Using UPET with PET-OMAD-S, we calculate the density of 16 crystals of space group Imm2, one at a time, until one reaches 5.46 g/cm³ within 0.40 g/cm³. We list the known mean atomic mass for each candidate here.

| candidate | mean atomic mass (u) |
|---|---|
| YGaInN3 | 53 |
| Al4GaIn2P7 | 45 |
| Al2Ga3Sb4As | 83 |
| ScTaNb2Re2 | 131 |
| NaLiC2 | 13 |
| Al4GaIn2Sb7 | 90 |
| In3AsPN | 77 |
| Si3Ge4Sn2C | 62 |
| ScAlInAs3 | 69 |
| W4SiGe5 | 113 |
| Al4GaP5 | 33 |
| ZrHfV2Re2 | 124 |
| Al3SbAs2 | 59 |
| Na2BiSbSeS3 | 69 |
| AlB2AsP2 | 31 |
| HfTaNbC3 | 81 |

Earlier results for crystals of space group Imm2 show that those with a higher mean atomic mass mostly have a higher density, which guides our choice among them. ZrHfV2Re2 comes first, and its density is 12.53 g/cm³. To bring the value down, the search moves to a lower mean atomic mass and takes Al3SbAs2 (59 u), which gives 3.93 g/cm³. The result is below the target. Next is In3AsPN, with a higher mean atomic mass of 77 u, giving 5.71 g/cm³. The search ends here, since this crystal is the one that matches 5.46 g/cm³.